## Progress report: searching crystals that contain tin for a chosen density

The question is which of 11 crystals that contain tin has a density of 6.908 g/cm³, within 0.200 g/cm³. We calculate the density with SevenNet-0 in SevenNet, one candidate at a time.

To guide the choice, the table gives the mean atomic mass of every candidate, which we already have.

```
candidate            mean atomic mass (u)
BaAl2SnO6 (P4/mmm)                     41
Ba3ZrSn2O9 (P4/mmm)                    59
TiFe2Sn (Heusler)                      70
TiSnO4 (P-3m1)                         38
CoRuSn8 (I-4c2)                       111
Si2GeSnO8 (P3)                         31
Mg2SnSe3 (P-3m1)                       67
ScTi6Sn6 (P6/mmm)                      80
GeSnO4 (Pmn2_1)                        43
Ti2SnPbO6 (R32)                        52
Sr2TiSnO6 (I4/m)                       44
```

Among crystals that contain tin, a higher mean atomic mass has mostly gone together with a higher density in earlier results. That trend helps decide which candidate to try next.

1. We started with GeSnO4, which gives 6.343 g/cm³.
2. That is too low, so the next candidate should have a higher mean atomic mass. We chose Ti2SnPbO6, whose mean atomic mass is 52 u, and it gives 6.943 g/cm³.

This is within the tolerance, so this crystal is the one sought.